The elastic constant C12 of Nb (bcc) should come to 135.3 GPa (tolerance 1.0 GPa). The pressure is varied, and each setting is calculated with PET-OMAD-S in UPET. Calculations are limited to 0, 2, 4, 6 and 8 GPa.

At 0 GPa the result is 123.0 GPa. With the first run at the end of the range and the result too low, the search can only go one way. 4 GPa comes next and gives 134.8 GPa. Close enough to 135.3 GPa. Stopped after two runs.